## Tuning the volume per atom of GaAgH4O4 (P2/m) by pressure

My aim in this section is to find the pressure at which GaAgH4O4 (P2/m) attains a volume per atom of 9.155 Å³, to within 0.030 Å³. The calculations were done with PBE+D3(BJ), using VASP. Calculations are available only at the following settings: 0, 1, 2 and 3 GPa.

I started the search at 2 GPa, where the value comes out as 8.717 Å³. It is known that pressure lowers the volume per atom. With the current value too low, this points me towards 0 GPa, where the result is 9.161 Å³. That is close enough to 9.155 Å³, and the search is complete. By interpolation, the setting that gives exactly 9.155 Å³ lies near 0.03 GPa.